Question: at which biaxial strain in the (0001) plane does the band gap of SrAlSiH (P3m1) reach 0.57 eV, within 0.01 eV? Calculations with PBEsol in FLEUR MaX-R8.1 are used to answer it. Runs are available only at -2.25, -1.5, -0.75 and 0 %.

First, at 0 %: 0.41 eV. The first run used the setting at one end of the range, and its value came out too low. Only settings on one side remain, so −0.75 % is next. It gives 0.46 eV. On a linear estimate the target lies at about −2.40 %. Running at the nearest available setting, −2.25 %, yields 0.57 eV. The result meets the target (0.57 eV) within tolerance. Search complete.

Below is the complete list of runs, kept in the order they were performed.

```
strain (%)  band gap (eV)
0                    0.41
−0.75                0.46
−2.25                0.57
```